The target is a band gap of 1.75 eV, with a tolerance of 0.10 eV. There are 16 crystals that contain gallium to choose from. Each band gap comes from a WC calculation in FLEUR MaX-R8.1. Before these calculations, all structures had been relaxed with PBEsol. Each candidate has a known mean atomic mass. These values are listed here.

| candidate | structure | mean atomic mass (u) |
|---|---|---|
| YAlGaN3 | P3m1 | 38 |
| AlGa2N3 | P-3m1 | 35 |
| AlGaInAs3 | Imm2 | 73 |
| ZrTa2Ga9 | C2/m | 90 |
| LaYGa2O6 | I-42m | 46 |
| MnGaPt2 | Heusler | 129 |
| YGa2InN4 | R3m | 50 |
| AlGaNi6 | P4/mmm | 56 |
| VGa2 | P6/mmm | 63 |
| GaAlN2 | P4/mmm | 31 |
| Ga3AsP2 | I-4m2 | 58 |
| ZrNb2Ga9 | C2/m | 75 |
| GaAl3N4 | Pm-3m | 26 |
| AlGaInSb3 | P3m1 | 96 |
| GaAl3N4 | P-43m | 26 |
| GaNi3 | Cu3Au type | 61 |

Among crystals that contain gallium, a higher mean atomic mass usually goes with a smaller band gap. The search uses this to pick the next candidate.

The first crystal tried is ZrTa2Ga9, with a band gap of 0.00 eV.

The result is below the target. The next candidate should have a lower mean atomic mass. That is YGa2InN4, at 50 u, which gives 0.92 eV.

The value falls short of the target. The search moves to a lower mean atomic mass. GaAl3N4 (Pm-3m) has 26 u and gives 1.77 eV.

This matches the target of 1.75 eV within the tolerance. The search ends with this crystal.